The question is at which thickness of a film with (110) faces the ionisation energy of AgGaS2 (I-42d) reaches 6.30 eV, within 0.02 eV. I answered it with PBE+D3(BJ) calculations in CP2K. I took the crystal structures from an earlier relaxation with PBEsol and did not relax them again. My runs are limited to 4, 6, 8 and 10 Å, with nothing in between.

First I tried 6 Å. That gives 6.03 eV.

The value is below the target, and with a single point I can't tell the direction, so I tried 4 Å next, which gives 6.31 eV. This is close enough to 6.30 eV, so no further runs were needed.